Among 12 crystals of space group P4/nmm, I want the one whose net spin moment per atom comes to 0.745 μB within 0.030 μB. The net spin moment per atom is calculated with PBE in CP2K, candidate by candidate. Structure relaxation was done earlier, with PBEsol. From earlier calculations I already have the density of states near the Fermi level of each candidate:

| candidate | DOS within 0.2 eV of the Fermi level (states/eV per atom) |
|---|---|
| LaCrPO | 0.30 |
| YFeAsO | 0.47 |
| LiMnBi2 | 0.66 |
| Mn2Sb | 0.84 |
| LaCrAsS | 0.22 |
| LiFeAs | 0.63 |
| LaMnAs | 0.67 |
| CdCoAs | 0.53 |
| YCrAsS | 0.23 |
| LaCrAsO | 0.31 |
| LaCrBiO | 0.52 |
| MnAlGe | 0.47 |

Earlier results for crystals of space group P4/nmm show that those with a higher density of states near the Fermi level mostly have a larger net spin moment per atom. I use this to choose the next candidate.

First candidate: YCrAsS. Its net spin moment per atom comes out as 0.000 μB. Since the value is too low, I pick LaCrBiO, whose density of states near the Fermi level is higher at 0.52 states/eV per atom. Result: 0.741 μB. This crystal meets the target of 0.745 μB, and the search is over.